Calculations with SevenNet-0 in SevenNet 0.13.0, made for one candidate at a time, are to find which of 13 crystals that contain iron has a Young's modulus of 43.98 GPa, within 6.00 GPa. For each candidate the volume per atom is already known from earlier work of this kind and appears in the table that follows.

| candidate | structure | volume per atom (Å³) |
|---|---|---|
| Ti2GaFeCo2 | Cmcm | 13.0 |
| FeNi2Cu | P2/m | 11.2 |
| Fe2CoPdB2 | Cm | 9.9 |
| FeCoNiPd | Pmmm | 12.3 |
| Sc3FeBC3 | Cm | 11.6 |
| Fe2CoNi2Pt3 | Cmmm | 12.9 |
| MnFe2CoB2 | Cm | 8.9 |
| FeCoPtRh | Pmmm | 13.2 |
| MnFeCo5Pt | Pmmm | 11.6 |
| FeNi2 | I4/mmm | 10.7 |
| FeCoNi2Si8 | Cm | 13.1 |
| FeCu2SiTe4 | Fmm2 | 26.9 |
| VFeSb | half-Heusler | 16.4 |

For crystals that contain iron, previous results indicate that the Young's modulus is mostly lower where the volume per atom is larger. The search uses this to select candidates. First, MnFe2CoB2 is calculated. Its Young's modulus comes out as 234.95 GPa. This is too high, so a crystal with a larger volume per atom comes next: FeCu2SiTe4, with a volume per atom of 26.9 Å³. It gives 29.82 GPa. To raise the value, a crystal with a smaller volume per atom is needed. VFeSb, with 16.4 Å³, gives 47.39 GPa. The value matches 43.98 GPa within the tolerance, so this is the crystal sought.